Matching a target band gap within a set of crystals of three elements

We have 11 crystals of three elements and want the one with a band gap of 3.96 eV, allowing 0.20 eV. The band gap is calculated with HSE06 in VASP for one candidate at a time. The crystal structures had been relaxed with PBEsol before these calculations. For every candidate, the mean atomic mass is known in advance. Here are the values:

| candidate | mean atomic mass (u) |
|---|---|
| HgPbSe2 (P-4m2) | 141.43 |
| Ti2GeO6 (C222) | 29.37 |
| BaHfS3 (cubic perovskite) | 82.40 |
| Ge3Te2S (Cm) | 84.19 |
| CdHg2Se3 (P3m1) | 125.08 |
| TiCdAs2 (R3m) | 77.53 |
| LiGaSe2 (Ima2) | 58.65 |
| CaZrTe3 (Pnma) | 102.82 |
| LuYO3 (Pnma) | 62.37 |
| RbNiCl3 (P6_3/mmc) | 50.10 |
| Mg2TeS (P-4m2) | 52.07 |

Among crystals of three elements, earlier results show the band gap mostly falling as the mean atomic mass rises: a higher mean atomic mass usually means a smaller band gap. This guides the search.

1. We start with Ti2GeO6. Its band gap is 5.39 eV.
2. That is too high, so the next candidate should have a higher mean atomic mass: Mg2TeS, with 52.07 u. It gives 2.53 eV.
3. Drawing a straight line through the last two points, we expect the target at a mean atomic mass of about 40.72 u. We pick RbNiCl3, whose mean atomic mass of 50.10 u is nearest, and get 3.98 eV.

This is within the tolerance, so this crystal is the one we were looking for.